Adjusting pressure to reach a chosen band gap in Zn4TeSe3 (P-43m)

Goal: a band gap of 1.95 eV (tolerance 0.02 eV) for Zn4TeSe3 (P-43m), by adjusting the pressure. Method: HSE06@PBE in GPAW. The crystal structures were relaxed beforehand with PBE. Only the settings 0, 2, 4 and 8 GPa are open to me for calculations.

I began with a run at 8 GPa, which gave 2.21 eV. Because the first result was too high at the extreme setting, only one side of the range is left to search. I took 4 GPa next and obtained 2.06 eV. The linear estimate from the two latest runs is 1.1 GPa. Taking the nearest setting, 2 GPa, I obtained 1.96 eV. The result lies within the tolerance of the target, so no further runs are needed.

All of the runs above are summarized in the following table, in chronological order.

| pressure (GPa) | band gap (eV) |
|---|---|
| 8 | 2.21 |
| 4 | 2.06 |
| 2 | 1.96 |